### Target minimum optical phonon frequency among crystals that contain cadmium

Calculations with PBE in the unnamed plane-wave code are made one candidate at a time to find which of 8 crystals that contain cadmium has a minimum optical phonon frequency of 44.17 cm⁻¹, within 2.00 cm⁻¹. The table lists the bulk modulus of the candidates, as obtained in earlier calculations.

```
candidate           bulk modulus (GPa)
GaCd2CuS4 (I-42m)                 62.1
Zn3Cd2Te3Se2 (R3m)                42.9
Li2CdSiTe4 (I-4)                  25.4
ZnCdAs4 (F222)                    40.6
Mg2ZnCdO4 (Cm)                   109.7
CdHg3SeS3 (Amm2)                  48.6
Zn2Cd2SeS3 (P3m1)                 55.5
HfCd2SnO6 (R3)                   160.1
```

The choice of candidates follows a trend seen in earlier results for crystals that contain cadmium, where a higher bulk modulus mostly goes with a higher minimum optical phonon frequency.

The calculation for Mg2ZnCdO4, chosen first, gives a minimum optical phonon frequency of 78.13 cm⁻¹. The result is too high. The next candidate, ZnCdAs4, has a lower bulk modulus (40.6 GPa) and gives 43.87 cm⁻¹. The result agrees with the target of 44.17 cm⁻¹ within the tolerance. The search ends with this crystal.